At what biaxial strain in the (001) plane does the volume per atom of Ti3Nb2VN6 (Amm2) come to 9.530 Å³, within 0.030 Å³? Calculations with r2SCAN in VASP provide the answer. I could run the calculations only at the following settings: -1.5, 0, +1.5 and +3 %.

At 0 %, the first calculation yielded 9.758 Å³. The last result was too high, and because stretching a crystal usually gives it more volume, the following run used -1.5 %. It returned 9.549 Å³. The result meets the target of 9.530 Å³ within the tolerance, which ended the search after two runs.